For SrTiO3 (cubic perovskite), we searched for the strain along [110] under uniaxial stress that brings the volume per atom to 12.001 Å³, allowing a deviation of 0.010 Å³, using PET-MAD-S 1.6 as implemented in UPET. Runs are available at -0.8, 0, +0.8 and +1.6 % and at no other settings.

At -0.8 %, the starting point, the result is 11.868 Å³. The value so far is too low. Since stretching a crystal usually gives it more volume, the next run moved to +0.8 %, which gave 11.970 Å³.

From a straight line through the last pair of results, the target should be reached near +1.29 %. The nearest setting available to us is +1.6 %, and it yields 12.022 Å³. None of the settings gives a result within the tolerance. The target, 12.001 Å³, falls between the results for +0.8 % and +1.6 %, which sit next to each other in the list. Of these, +1.6 % comes closer, with 12.022 Å³, while a straight-line estimate between the two gives about +1.28 %.